This page records a search for the pressure that gives W (bcc) a mean nearest-neighbour distance of 2.715 Å, within 0.001 Å. All runs were made with PBEsol in the unnamed code. Runs can be performed at the following settings only: 0, 2, 4 and 6 GPa.

The first run is made at 0 GPa, and 2.732 Å is obtained. Because pressure usually brings the atoms closer together, a value that is too high indicates on which side the next setting should lie. The setting 4 GPa was taken and yielded 2.721 Å. From a straight line through the last two results, the target is expected near 6.2 GPa. The run is made at 6 GPa and gives 2.716 Å. Since the tolerance is satisfied, the search stops at this point, after three runs.

All runs described above are listed in the table below, in the order in which they were carried out.

```
pressure (GPa)  mean nearest-neighbour distance (Å)
0                                             2.732
4                                             2.721
6                                             2.716
```